The goal is the strain along a shortest lattice vector under uniaxial stress that brings the electron affinity of W2MoS6 (single layer) to 3.80 eV, with a tolerance of 0.02 eV. The runs use HSE03 in VASP 6.6.1. The crystal structures come from a prior relaxation with PBEsol. The available runs cover 0, +1.2, +2.4 and +4.8 % and no other settings.

A first run at +4.8 % returns 4.17 eV. An extreme setting gives the first value, and that value is too high. The search therefore continues on the one remaining side with +2.4 %, which returns 3.98 eV. A linear estimate from the last two runs puts the target near +0.1 %. We run at 0 %, the closest available setting, and obtain 3.79 eV. This lies within the tolerance of the target, so the search ends here.